Finding the biaxial strain in the (001) plane that sets the volume per atom of Ti6AlNi (Pm-3)

Which biaxial strain in the (001) plane brings the volume per atom of Ti6AlNi (Pm-3) to 15.47 Å³ within 0.02 Å³? Runs with r2SCAN+rVV10 in the unnamed code answer this. Calculations exist for -1, -0.5, 0, +0.5 and +1 % and for no other settings.

Starting at 0 % yields 15.57 Å³.

So far the result is too high. We know that stretching a crystal usually gives it more volume. This points to −0.5 %, which gives 15.48 Å³. This is within the tolerance, so the search ends.